We search 12 crystals of space group Pmn2_1 that contain phosphorus for a crystal with a formation energy of −0.822 eV/atom, accepting deviations up to 0.020 eV/atom. Each candidate is calculated separately with PBE in VASP.

The table below gives, for each candidate, the volume per atom obtained in earlier calculations.

\begin{tabular}{lr}
\hline
candidate & volume per atom (Å³) \\
\hline
Ag2As2PBr & 25.9 \\
NbCo2ReP2 & 12.3 \\
Pr2Ni7P4 & 14.1 \\
Cu3PS4 & 17.6 \\
OsSbP & 18.3 \\
Ga2AsP & 22.2 \\
Rb7VAs3P & 36.5 \\
MnFeNi2P2 & 11.1 \\
Na7CrP4 & 21.7 \\
Li3PO4 & 9.9 \\
Tm2Ni7AsP3 & 13.5 \\
HfMn4P2 & 12.2 \\
\hline
\end{tabular}

The choice of candidate follows a trend seen in earlier results for crystals of space group Pmn2_1 that contain phosphorus: where the volume per atom is larger, the formation energy is mostly higher as well.

The search starts with Na7CrP4, whose formation energy is calculated to be −0.341 eV/atom. Because the last result is too high, we move to Pr2Ni7P4, whose volume per atom of 14.1 Å³ is smaller. The calculation yields −0.841 eV/atom. This crystal thus meets the target within the tolerance, which concludes the search after two runs.